For Ba3ZrSn2O9 (P4/mmm), which biaxial strain in the (001) plane gives a band gap of 0.833 eV? A result within 0.020 eV counts. We find out with PBEsol in SIESTA. The structures used here come from an earlier relaxation with PBE. Pick from -1.2, 0, +1.2 and +2.4 %. Those are the only settings we can run.

Our first setting is 0 %. It gives 0.936 eV. The result is too high. To see which way to go, we need a second run. At +1.2 % we get 0.819 eV. The search ends here, after two runs, since this result meets the target within the tolerance. For exactly 0.833 eV, we would need about +1.06 %, by interpolation between the runs.